# A screen of crystals that contain aluminium by elastic constant C11

The goal was to find, among 9 crystals that contain aluminium, a crystal with an elastic constant C11 of 173.43 GPa, give or take 5.00 GPa. Candidates were calculated one by one with SevenNet-0 in SevenNet 0.13.0. The table below shows the volume per atom for every candidate, taken from earlier calculations.

| candidate | structure | volume per atom (Å³) |
|---|---|---|
| Al6AsP5 | R3 | 21.262 |
| CaLaAlO4 | I4mm | 12.316 |
| Al2Ga3InSb6 | P3m1 | 31.197 |
| Mn3Al3Rh2 | P-6m2 | 15.411 |
| AlCuO2 | P3m1 | 11.295 |
| AlIn2As2P | I-4m2 | 26.257 |
| Zr10Al3Sn3 | P-62m | 22.192 |
| LaAl2BiO6 | P-3m1 | 13.450 |
| TiAl2Co2Ni | P-4m2 | 15.144 |

Earlier results for crystals that contain aluminium showed that those with a larger volume per atom mostly had a lower elastic constant C11, and this guided the choice. The calculation for Al2Ga3InSb6, the first candidate, gave 62.90 GPa. Too low, and the search moved to a smaller volume per atom, choosing Mn3Al3Rh2 (15.411 Å³), which gave 212.24 GPa. A straight line through the last two results put the target at a volume per atom of about 19.513 Å³. Of the remaining candidates, Al6AsP5 came nearest, with 21.262 Å³, and it gave 132.33 GPa. That was where the search stopped. Both the earlier results and the guiding rule pointed to a volume per atom between 15.411 Å³ and 21.262 Å³, but none of the remaining candidates sat in that window. Mn3Al3Rh2 had come closest, at 212.24 GPa.